Protocol: selecting one of the crystals that contain silicon by its bulk modulus

The question is which of 11 crystals that contain silicon has a bulk modulus of 82 GPa, within 6 GPa. I calculate the bulk modulus for one candidate at a time with LDA in SIESTA. Before starting, I collect the known mean nearest-neighbour distance of each candidate from earlier calculations in a table.

```
candidate              mean nearest-neighbour distance (Å)
Si7Ge (I-42m)                                         2.35
TaNiSi (half-Heusler)                                 2.41
Sr2SiGeO6 (Fm-3m)                                     1.98
ZrSiC2 (P-6m2)                                        2.01
Si7Sn (I-42m)                                         2.38
SiPbBiSb (R3m)                                        2.72
Mg4HfSiO8 (F-43m)                                     1.86
Si7Pb (I-42m)                                         2.38
Mg2Si (antifluorite)                                  2.73
MgCu2SiS4 (I-42m)                                     2.21
Si3N4 (P6_3/m)                                        1.73
```

I guide the choice by a trend seen in earlier results for crystals that contain silicon: those with a larger mean nearest-neighbour distance mostly have a lower bulk modulus.

I start with ZrSiC2. Its bulk modulus comes out as 158 GPa. Since the result exceeds the target, I choose Si7Sn, with a larger mean nearest-neighbour distance of 2.38 Å. It yields 85 GPa. This crystal is the one I was looking for, so the search ends here.